# Screening crystals of space group P6_3/mmc for a target mean nearest-neighbour distance

Out of 14 crystals of space group P6_3/mmc, the goal is one with a mean nearest-neighbour distance of 2.644 Å, within 0.030 Å. Candidates are calculated one after another with PBEsol in VASP.

The table below gives the known mean atomic mass of each candidate.

| candidate | mean atomic mass (u) |
|---|---|
| InCu2 | 81 |
| InAgS2 | 72 |
| Ta4AlC3 | 98 |
| FeSi | 42 |
| Ag3Au | 130 |
| Ti2S | 43 |
| Ga2Sn | 86 |
| CaIn2 | 90 |
| Ru2P3 | 59 |
| RbNbBr3 | 84 |
| VMoN2 | 44 |
| RbZnCl3 | 51 |
| GaNi2 | 62 |
| ScFe2 | 52 |

Among crystals of space group P6_3/mmc, a higher mean atomic mass has mostly gone together with a larger mean nearest-neighbour distance in earlier results, and we can use that to pick candidates. The first candidate is RbNbBr3, and its mean nearest-neighbour distance comes out at 2.843 Å. That is too high, so the next candidate should have a lower mean atomic mass: InAgS2, with 72 u. It gives 2.662 Å. So this crystal is the one, found after two runs.